**Screening of crystals of space group P4/mmm for a target formation energy**

This section describes a search among 11 crystals of space group P4/mmm for a formation energy of -2.6457 eV/atom (tolerance 0.1000 eV/atom). Candidates were calculated sequentially with LDA in VASP.

For all candidates, the mean atomic mass is available beforehand, as listed below.

| candidate | mean atomic mass (u) |
|---|---|
| Mg3ZnO4 | 25.29 |
| MnFe3 | 55.62 |
| In5Sb4As | 113.61 |
| La2ScFeO6 | 47.46 |
| TaInPb2O6 | 80.62 |
| Mn3FeNi12 | 57.81 |
| CdNiF4 | 41.18 |
| CsAg4Se3 | 100.16 |
| BaSrTiSnO6 | 48.75 |
| ZrHf2Ge3O9 | 54.01 |
| Pt5SiSb | 160.75 |

The choice of the next candidate draws on earlier results for crystals of space group P4/mmm, in which a higher mean atomic mass was mostly accompanied by a higher formation energy.

The first candidate is BaSrTiSnO6, for which the formation energy comes out at -3.0764 eV/atom. Being below the target, this result points to a higher mean atomic mass. MnFe3, with 55.62 u, was therefore calculated next and gives 0.0469 eV/atom. Since the result is too high, a candidate with a lower mean atomic mass was selected, namely ZrHf2Ge3O9 (54.01 u), which gives -2.4536 eV/atom. Although the rule guiding the search, combined with the results of three runs, indicates that the desired crystal should have a mean atomic mass of between 48.75 u and 54.01 u, none of the candidates still to be tried lies in that range, and the search therefore ends here. The value closest to the target of -2.6457 eV/atom was -2.4536 eV/atom, for ZrHf2Ge3O9.